The biaxial strain in its plane at which the band gap of MoO3 (single layer) reaches 1.488 eV, within 0.030 eV, was sought by calculations at the PBE level with ABINIT 10.8.3. All structures had been relaxed previously, using PBEsol. Calculations can be performed only at the following settings: -1.2, 0, +1.2 and +2.4 %.

The search was started at 0 %. The result was 1.688 eV. With the value above the target and only one run available, a second point was required. At -1.2 %, 1.476 eV was obtained. This lies within the tolerance, and the search is ended.